# Finding the thickness of a film with (001) faces at which LiCl (rock salt) reaches a target electron affinity

Target: an electron affinity of 1.31 eV ± 0.01 eV for LiCl (rock salt). Runs with PBEsol in GPAW 26.7.0 vary the thickness of a film with (001) faces until the target is met. Runs are possible only at 5.1, 7.6, 10.1 and 12.7 Å.

A run at 10.1 Å opens the search with 1.17 eV.

That is too low. One run does not show which way to go, so a second run follows at 5.1 Å. It gives 1.31 eV.

That is within the tolerance. The search ends after two runs.